The biaxial strain in the (001) plane that gives FeNiPdPt (Pmmm) a chosen Fermi velocity

For FeNiPdPt (Pmmm), the Fermi velocity depends on biaxial strain in the (001) plane. The aim is a value of 2.868 ×10⁵ m/s, within 0.006 ×10⁵ m/s. The calculations are done with PBE in VASP 6.6.1. The settings at which a calculation may be performed are restricted to 0, +1, +2 and +3 %.

A first calculation at +3 % gives 2.841 ×10⁵ m/s. The first value was too low. It came from a setting at the end of the range. Every other setting lies on the same side. We try +1 % and get 2.916 ×10⁵ m/s. Draw a straight line through the last two results. It meets the target near +2.3 %. The closest setting is +2 %, which gives 2.870 ×10⁵ m/s. The value is close enough to the target. No further runs are needed.

The table shows each run in turn. The first row is the first run made.

```
strain (%)  mean Fermi velocity (×10⁵ m/s)
3                                    2.841
1                                    2.916
2                                    2.870
```